## Adjusting pressure to reach a target lattice parameter a in ZrTi6TaSi8 (Pmm2)

For ZrTi6TaSi8 (Pmm2), the pressure is varied until the lattice parameter a comes to 3.59 Å within 0.01 Å, with each run calculated by r2SCAN in VASP. At present, the calculations can be carried out at 0, 4, 8 and 12 GPa only.

The first run, at 0 GPa, gives 3.64 Å. So far the result is too high. It is known that pressure usually shortens the lattice parameters. Following this, the search moves to 8 GPa and obtains 3.61 Å. From the last two runs, a straight line puts the target at about 13.3 GPa. Closest to that is 12 GPa, with a result of 3.59 Å. Here the result falls within the tolerance around the target 3.59 Å, and the search ends.